**Mean nearest-neighbour distance of InAs (zinc blende) as a function of biaxial strain in the (110) plane**

For InAs (zinc blende), we searched for the biaxial strain in the (110) plane at which the mean nearest-neighbour distance equals 2.620 Å to within 0.001 Å, using PET-MAD-S 1.6 as implemented in UPET 0.3.1. Runs could be performed only at -1.5, -1, -0.5 and 0 %.

The search begins at -0.5 %, with a result of 2.635 Å. At this point the value is too high. It is known that stretching a crystal usually moves its atoms apart. Following this, we chose -1.5 %, which gives 2.620 Å. This is within the tolerance, so the search is complete.